Which of 10 crystals of space group Im-3m has a shear modulus of 101 GPa, within 4 GPa? Candidates are calculated one by one, using PBE in SIESTA.

Values of mean nearest-neighbour distance from earlier calculations are available for all candidates and are given here.

```
candidate	mean nearest-neighbour distance (Å)
Al4RhIr3	2.612
Cs4IBr3	3.791
Sr3Ca4La	3.838
Mg3ScAg4	2.924
Al4RhRu3	2.603
MgSc3Ag4	2.958
Cs4ICl3	3.694
Cs4I3Cl	3.880
SrCa4La3	3.740
Cs4I3Br	3.905
```

The selection draws on earlier results for crystals of space group Im-3m, in which a larger mean nearest-neighbour distance has mostly been accompanied by a lower shear modulus.

We began with Cs4I3Cl, which gives 8 GPa. The value falls short of the target. We therefore moved to Al4RhRu3, whose mean nearest-neighbour distance is smaller at 2.603 Å, and obtained 106 GPa. The last two results, joined by a straight line, point to a mean nearest-neighbour distance of about 2.668 Å. Al4RhIr3, with 2.612 Å, is the closest remaining candidate and gives 104 GPa. This is the crystal sought, and the search ends after three runs.